This search runs through 10 crystals with the Heusler structure, one calculation at a time, until one has a lattice parameter a of 5.953 Å, within 0.020 Å. All calculations use PBEsol in the unnamed code.

Each candidate comes with a known mean atomic mass, as listed here.

| candidate | mean atomic mass (u) |
|---|---|
| Cu2AgRh | 84.47 |
| InNi2Ag | 85.02 |
| ZrAlCd2 | 85.76 |
| AlNiCu2 | 53.19 |
| AlGaCo2 | 53.64 |
| MnCo2Si | 50.22 |
| Zn2CuAu | 97.82 |
| MnCo2Ge | 61.36 |
| MnCo2Sn | 72.88 |
| Ni2CuSn | 74.91 |

Previous results for crystals with the Heusler structure point to a pattern. Those with a higher mean atomic mass tend to have a larger lattice parameter a, and this pattern steers the search.

We start with MnCo2Sn. Its lattice parameter a is 5.901 Å. The result is below the target. Turning to a crystal with a higher mean atomic mass, we pick Ni2CuSn (74.91 u) and get 5.896 Å. Contrary to what the mean atomic mass suggested, Ni2CuSn takes the result further from the target. The rule of thumb has its limits, and we carry on. To bring the value up toward the target, we take Cu2AgRh, with a higher mean atomic mass of 84.47 u. Its result is 5.957 Å. The value now falls within the accepted range around the target, so this is the crystal the search was after.